**Tuning the density of Si (diamond) by biaxial strain in the (001) plane**

At which biaxial strain in the (001) plane does the density of Si (diamond) reach 2.294 g/cm³, within 0.007 g/cm³? We answered this with calculations using PBE in VASP 6.6.1. The available runs are restricted to -3.6, -2.4, -1.2 and 0 %, and intermediate settings were not computed.

The search began at 0 %, where the value is 2.281 g/cm³.

The value so far is too low, and since stretching a crystal usually lowers its density, the next run moved to -1.2 %, which gave 2.317 g/cm³.

The search ends without a match. The settings -1.2 % and 0 % are neighbours, and the target of 2.294 g/cm³ falls between their results, yet both miss the tolerance. The closest result, 2.281 g/cm³, comes from 0 %. Interpolating linearly between the two suggests about -0.4 %.